We search 15 films with (11-20) faces that contain tin for one with an electron affinity of 2.758 eV, within 0.060 eV. One candidate at a time is calculated with HSE06 in VASP. The structures used here are not relaxed with the same method. They were relaxed earlier with PBEsol.

Earlier calculations give the band gap of each candidate, as listed below.

```
candidate          crystal structure             film  band gap (eV)
Ge4SnTe4Se(11-20)                R3m            8.4 Å          0.970
ZnSnN2(11-20)                   P3m1            6.8 Å          0.781
Sn2TeSe(11-20)                  R-3m            4.3 Å          1.521
GeSnTe2(11-20)                  C2/m            8.6 Å          0.709
GeSn2Te2S(11-20)                P3m1            8.4 Å          1.001
Ge4SnTe2S3(11-20)                R3m            8.1 Å          1.200
SnPb2Se3(11-20)                P-3m1            4.3 Å          1.823
Si5Sn(11-20)                    P3m1  4.0 Å, H-capped          2.803
Sn2SeS(11-20)                   R-3m            8.3 Å          1.228
Si2GeSn(11-20)                   R3m  6.1 Å, H-capped          2.139
Ge2SnTe2Se(11-20)               P3m1            8.3 Å          0.989
Ge4SnTe4S(11-20)                 R3m            4.2 Å          1.117
SnPbTe2(11-20)                  R-3m            4.5 Å          1.333
MgSnN2(11-20)                   P3m1            6.8 Å          1.412
MgSnCS(11-20)                    R3m            3.8 Å          1.631
```

The choice is guided by earlier results for films with (11-20) faces that contain tin. In these, the crystals with a larger band gap mostly have a smaller electron affinity.

The first candidate is ZnSnN2(11-20). Its electron affinity comes out as 5.021 eV. The result is above the target. The next choice is a crystal with a larger band gap: Si5Sn(11-20), at 2.803 eV. It gives 2.718 eV. No further crystals need to be checked, because this result is within the tolerance. This crystal is the one that was looked for.